**Locating the pressure that yields a desired density for In4BiSb3 (I4mm)**

For In4BiSb3 (I4mm), we vary the pressure until the density matches 7.510 g/cm³ to within 0.020 g/cm³, calculated with HSE06 in the unnamed code. The accessible settings are restricted to 0, 0.5, 1, 1.5 and 2 GPa.

Starting from 0 GPa, the calculation gives 7.276 g/cm³. 1 GPa is chosen next because the value is too low and pressure raises the density. This run gives 7.519 g/cm³. This value falls inside the tolerance, which concludes the search. An interpolation between runs gives about 0.963 GPa for exactly 7.510 g/cm³.